Among 10 crystals that contain phosphorus, one with an effective electron mass of 0.32 mₑ, within 0.01 mₑ, is wanted. Calculations with LDA in VASP 6.6.1 treat one candidate at a time. The following table gives the minimum direct gap of the candidates. The values come from earlier calculations.

| candidate | minimum direct gap (eV) |
|---|---|
| GaP (R-3m) | 1.2 |
| AlIn2As2P (Cm) | 0.7 |
| Ga5As3P2 (I-4m2) | 1.0 |
| Pb3AsPO8 (R3m) | 3.2 |
| GaAlP2 (Pmc2_1) | 1.5 |
| LuZn3As2P (P-6m2) | 0.7 |
| AlGa2In3P6 (Cm) | 1.0 |
| GaIn2P3 (Cm) | 0.7 |
| GaIn2AsP2 (Imm2) | 0.5 |
| AlGaIn2As2P2 (Pmm2) | 0.8 |

Earlier work on crystals that contain phosphorus shows a common tendency. Those with the larger minimum direct gap mostly also have the larger effective electron mass. The next candidate is chosen with this in mind. Starting with GaIn2AsP2, we obtain 0.04 mₑ. Since the value is too low, the next candidate should have a larger minimum direct gap. For GaAlP2 (1.5 eV), the result is 0.30 mₑ. The result falls short of the target. We therefore turn to Pb3AsPO8, whose minimum direct gap of 3.2 eV is larger. Its value is 0.58 mₑ. The search ends without a match. On the results so far and the rule that guided the search, the wanted crystal should have a minimum direct gap between 1.5 eV and 3.2 eV. None of the untried candidates lies in that range. The closest result was that of GaAlP2, at 0.30 mₑ.